### The band gap of C (diamond) as a function of shear strain between [110] and [001]

The target is a band gap of 6.810 eV for C (diamond), within 0.060 eV. We calculate with SCC-DFTB in DFTB+ to locate the shear strain between [110] and [001] that gives it. Runs are available at 0, +1.8, +3.6 and +5.4 % and at no other setting.

At 0 %, the first calculation yields 6.935 eV. With the first run at an end setting already too high, the search continues in the one direction left open. It tries +3.6 % and obtains 6.347 eV.

Since the results at 0 % and +3.6 % bracket the target, the next run uses +1.8 %, which lies between them, and yields 6.655 eV. No available setting meets the tolerance. The neighbouring settings 0 % and +1.8 % bracket the target of 6.810 eV, yet both miss it. Of the two, 0 % comes closest at 6.935 eV. Linear interpolation places the target at about +0.8 %.